At which biaxial strain in the (001) plane the density of BiSCl (Pnma) reaches 6.022 g/cm³, within 0.008 g/cm³, is determined below by a series of PBE+D3(BJ) calculations in GPAW 26.7.0. The available runs are restricted to the settings -1.5, 0, +1.5 and +3 %.

The search starts at 0 %, where the result is 6.079 g/cm³. It is known that stretching a crystal usually lowers its density. With the present value too high, the appropriate next setting is +3 %, and it gives 5.964 g/cm³. Drawing a straight line through the two most recent results gives about +1.5 % for the target. The run at +1.5 %, the nearest available setting, gives 6.024 g/cm³. The value is within the tolerance of the target, so the search stops here, after three runs in total.